### Search among crystals of four elements for a crystal with a specified formation energy

To identify a crystal with a formation energy of −0.939 eV/atom (tolerance 0.100 eV/atom) among 10 crystals of four elements, PBE calculations were run in Quantum ESPRESSO 7.5 for one candidate at a time. The search was guided by the known mean atomic mass of each candidate, given in the table below.

```
candidate,structure,mean atomic mass (u)
Y2Sc2InN5,I4/mmm,45
HfWSiC,R3m,101
RbAgBi2O4,C2,84
InFeNiO4,R3m,42
Al2Ni2PtRu,P4mm,78
Mg2Zn3Se2S3,R3m,50
La2ScTiO6,P4/mmm,47
Zn5Cd2Te6S,R3m,96
La2LuYO6,P3m1,64
BaCoNiAs2,I-4m2,81
```

Candidates were selected using the trend found earlier for crystals of four elements: a higher mean atomic mass mostly came with a higher formation energy.

The search began with Zn5Cd2Te6S, which gave −0.449 eV/atom.

Since the value exceeded the target, the next candidate had a lower mean atomic mass. This was RbAgBi2O4 (84 u), which gave −1.001 eV/atom.

With this result, the crystal that was looked for had been found.